The question is which strain along [001] under uniaxial stress gives Ni6SiGe (P4/mmm) a volume per atom of 11.141 Å³, allowing 0.007 Å³. It is settled by PBE calculations in VASP. Of all possible settings, only -2, -1, 0, +1 and +2 % are covered by calculations.

The first run, at 0 %, gives 11.118 Å³. So far the result is too low, and stretching a crystal usually gives it more volume. The search therefore moves to +2 %, which gives 11.194 Å³.

Drawing a straight line through the two latest results puts the target near +0.6 %. At +1 %, the nearest setting, the result is 11.155 Å³. The search ends without a match. The target of 11.141 Å³ falls between the results for 0 % and +1 %, two neighbouring settings, and neither is within the tolerance. +1 % is closer, with 11.155 Å³, and a straight line between the results meets the target at about +0.6 %.